Candidates among crystals that contain copper for a chosen formation energy

Which of 15 crystals that contain copper has a formation energy of -1.741 eV/atom, to within 0.070 eV/atom? Each candidate is calculated in turn with SevenNet-l3i5 in SevenNet.

For reference, the table below lists the mean nearest-neighbour distance of every candidate from previous calculations.

```
candidate   structure  mean nearest-neighbour distance (Å)
AlGaCu2O4        P2/c                                 1.90
Co2NiCu          P2/m                                 2.48
KCuO           I4/mmm                                 2.14
Co3NiCu4           Pm                                 2.48
Al4CoNi2Cu       Pmmm                                 2.50
ZnNiCu2        P4/mmm                                 2.53
CuTe        rock salt                                 2.74
CuSe        rock salt                                 2.56
Co3Cu5          P-6m2                                 2.30
Al3CuRh         P-3m1                                 2.48
LiCu3O2          R-3m                                 1.85
LiAl4Cu3O8         C2                                 1.82
YTaCu8Ag2         R3m                                 2.57
AlCu2IN2        I-4m2                                 2.15
SrCuO2         P4/mmm                                 2.14
```

Candidates are picked using a trend seen in earlier results for crystals that contain copper, where a larger mean nearest-neighbour distance mostly goes with a higher formation energy.

The first candidate is YTaCu8Ag2, with a formation energy of -0.078 eV/atom. The result exceeds the target, so a crystal with a smaller mean nearest-neighbour distance is needed. AlGaCu2O4, with 1.90 Å, gives -1.703 eV/atom. This is the crystal being sought, so the search ends here.